Density of GaSb (zinc blende) as a function of biaxial strain in the (110) plane

We determine, with LDA in VASP, the biaxial strain in the (110) plane at which GaSb (zinc blende) attains a density of 5.559 g/cm³ to within 0.010 g/cm³. Calculations are available only at 0, +0.8, +1.6 and +2.4 %.

At +1.6 %, the result is 5.593 g/cm³.

The value is too high. Since stretching a crystal usually lowers its density, the next setting is +2.4 %, which gives 5.527 g/cm³. Settings +1.6 % and +2.4 % are neighbours whose results enclose the target of 5.559 g/cm³. Neither is within tolerance, so no setting qualifies. The closest result, 5.527 g/cm³, comes from +2.4 %. A linear estimate places the target at about +2.01 %.